Calculations with PBE+D3(BJ) in VASP determine the pressure that brings the Fermi velocity of GaAs (NiAs type) to 9.3 ×10⁵ m/s within 0.1 ×10⁵ m/s. Calculations can be run at 0, 4, 8 and 12 GPa and at no other settings.

Run 1 at 12 GPa: 9.6 ×10⁵ m/s.

8 GPa is tried next, as the first run, made at the outermost setting, came out too high and left settings on one side only. Result: 9.3 ×10⁵ m/s.

The search is complete after two runs, as this result lies within tolerance.